A mean nearest-neighbour distance of 1.85 Å, within 0.04 Å, was sought for BP (zinc blende) by varying the share of P replaced by N. All runs were performed with PBEsol in VASP 6.6.1. Results can be obtained at 0, 25, 50, 75 and 100 %, and at no other settings.

Initially, a value of 1.78 Å was obtained at 25 %. As the value was too low and the direction of change was not yet known, a second run was made at 75 %. It gave 1.66 Å.

The direction proved wrong, and a run on the opposite side at 0 % gave 1.96 Å. The search ended without a suitable setting. The target of 1.85 Å lies between the results for the neighbouring settings 0 % and 25 %, but neither is within the tolerance. The closer of the two is 25 %, with 1.78 Å, and a straight line between the two results reaches the target at about 15 %.